We want the biaxial strain in the (0001) plane at which Al2Cu (P-3m1) has an in-plane stress of −2.88 GPa, give or take 0.30 GPa. To find it we run PET-OMat-S calculations with UPET 0.3.1. Now, runs can be done at -2, -1, +1 and +2 %, but not at any other setting.

The first run is at −1 %, and it comes out at −1.65 GPa. The value so far is too high, and since more stretching needs more tensile stress, the next setting to try is −2 %, which gives −3.04 GPa. That meets the target. At −2 % we have −3.04 GPa, and it took two runs to get there. Exactly −2.88 GPa would come at about −1.88 %, interpolating between the runs.